# The strain along [100] under uniaxial stress at which CuAgAs2S2 (Pmc2_1) reaches the wanted volume per atom

In this part we want to find the strain along [100] under uniaxial stress at which the volume per atom of CuAgAs2S2 (Pmc2_1) reaches 20.702 Å³, within 0.010 Å³. To answer this we ran calculations with PBEsol in VASP 6.6.1. Only the settings -0.8, 0, +0.8 and +1.6 % were possible for the runs.

The run at 0 % comes out at 20.724 Å³.

So far the value is too high. We know that stretching a crystal usually gives it more volume, so the next step was -0.8 %, which gave 20.665 Å³.

So the search ends without a match. The results for the neighbouring settings -0.8 % and 0 % bracket 20.702 Å³, but both are outside the tolerance. We report 0 %, which is closest with 20.724 Å³. A straight-line estimate between the two gives about -0.30 %.